### Finding the biaxial strain in the (001) plane that gives SnO (P4/nmm) a chosen volume per atom

For SnO (P4/nmm), we search for the biaxial strain in the (001) plane that brings the volume per atom to 16.9 Å³, accepting any result within 0.1 Å³. All runs use r2SCAN+D3(BJ) in VASP 6.6.1. Runs are available at -1.2, 0, +1.2 and +2.4 % and at no other settings.

A first calculation at 0 % returns 17.2 Å³.

The value obtained so far is too high. Since stretching a crystal usually gives it more volume, the next run uses -1.2 %, which gives 16.9 Å³.

This is within the tolerance, so the search is complete.